This section looks for a band gap of 2.12 eV, within 0.20 eV, among 11 crystals of four elements. We compute the band gap of each candidate separately, with mBJ in VASP. All structures were first relaxed with PBEsol. The calculations here used those structures. For all candidates, the mean atomic mass is known in advance. It is given below.

\begin{tabular}{lrr}
\hline
candidate & structure & mean atomic mass (u) \\
\hline
RbTlAu2O4 & Amm2 & 93 \\
ZrSi2SnO8 & I-4m2 & 33 \\
YTaSi2O8 & I-4m2 & 38 \\
AlGa4InN6 & Cm & 42 \\
Cu2WSnO6 & R-3 & 53 \\
NbPb2BiO6 & Pmm2 & 81 \\
TiNi4SiO8 & F-43m & 31 \\
TiPbTeO2 & P4mm & 83 \\
NaAgH2O2 & Pma2 & 27 \\
ZnHgSeS & P3m1 & 94 \\
Al2B2Sb3P & Fmm2 & 59 \\
\hline
\end{tabular}

In earlier results for crystals of four elements, the mean atomic mass and the band gap mostly move in opposite directions. A higher mean atomic mass thus points to a smaller band gap. This guides the choice. YTaSi2O8 is calculated first. It gives 4.82 eV. Too high. The next candidate should have a higher mean atomic mass. NbPb2BiO6, at 81 u, gives 2.24 eV. This is the crystal that was sought.